Calculations with PBE in Quantum ESPRESSO are used to determine the pressure at which HfSiC2 (R3m) has a lattice parameter a of 3.2569 Å, to within 0.0030 Å. No settings other than 0, 3, 6 and 9 GPa were considered in the runs.

The search opens with a run at 0 GPa, which gives 3.3184 Å.

The current value is too high, and the physics offers a clear guide here: pressure usually shortens the lattice parameters. Following this, the search turns to 3 GPa, where the value is 3.2963 Å.

A linear estimate from the last two results places the target near 8.3 GPa. We therefore run at 9 GPa, the closest available setting, and obtain 3.2563 Å.

This meets the target of 3.2569 Å within the tolerance, which concludes the search after three runs.